Calculations with PBE in GPAW were used to determine at which pressure the mean nearest-neighbour distance of CdO (rock salt) comes to 2.3474 Å, within 0.0020 Å. Runs are available at 0, 2, 4, 6 and 8 GPa and at no other settings, which means the setting in question can only be one of these.

The first run, at 8 GPa, gives 2.3379 Å.

It is known that pressure usually brings the atoms closer together. With the current value too low, this pointed the search toward 4 GPa, and the run there gave 2.3582 Å.

A straight line through the last two runs reaches the target at about 6.1 GPa, so the nearest available setting, 6 GPa, is taken next and gives 2.3477 Å.

Since the value is within the tolerance, the search ends at this run, having used three runs in total.

Taken together, the runs described above are summarized below in the order of their execution.

| pressure (GPa) | mean nearest-neighbour distance (Å) |
|---|---|
| 8 | 2.3379 |
| 4 | 2.3582 |
| 6 | 2.3477 |